The aim is to find, among 8 crystals of three elements, a crystal whose shear modulus is 95 GPa within 5 GPa. We use PET-MAD-S 1.6 in UPET 0.3.1 and calculate one candidate at a time.

From earlier calculations, the candidates have the following mean nearest-neighbour distances.

```
candidate  structure  mean nearest-neighbour distance (Å)
La3Au4Sn4       Immm                               2.9270
LuB2C2        P4/mbm                               1.7338
LaB2C2        P4/mbm                               1.8028
Si5PbC6           Cm                               1.9089
BaLaAu10        Pmmm                               2.8723
Cu5TeS4           Cm                               2.2556
Sc2GaN3       P4/mmm                               2.1718
Ga5AsN4        I-4m2                               2.0048
```

Earlier work on crystals of three elements shows that their shear moduli mostly fall as their mean nearest-neighbour distances grow, so the mean nearest-neighbour distance of a candidate is a fair guide to its shear modulus. The first candidate is La3Au4Sn4, and its shear modulus comes out as 29 GPa. Too low, so we pick a smaller mean nearest-neighbour distance. For Cu5TeS4, with 2.2556 Å, we get 19 GPa. The result for Cu5TeS4 moved away from the target, against the rule of thumb. So the mean nearest-neighbour distance is not all that counts. We continue the search. We need a higher value, so we choose LuB2C2 with its smaller mean nearest-neighbour distance of 1.7338 Å. It gives 101 GPa. A linear estimate from the last two results places the target near a mean nearest-neighbour distance of 1.7720 Å. The closest remaining candidate is LaB2C2, with 1.8028 Å. It gives 95 GPa. The search ends here, since this crystal is the one sought.